# Tuning the lattice parameter b of W3MoO12 (Cm) by pressure

Calculations with PBEsol, run in VASP 6.6.1, were set up to find the pressure at which the lattice parameter b of W3MoO12 (Cm) reached 10.69 Å, give or take 0.01 Å. Only a fixed set of settings was available for the simulations: 0, 2.5, 5 and 10 GPa.

The search began at 0 GPa, which gave 10.74 Å. With the current value too high, the search drew on a basic fact: pressure usually shortens the lattice parameters. Following it, the next run was made at 2.5 GPa and gave 10.69 Å. That was close enough to 10.69 Å, and the search ended after two runs.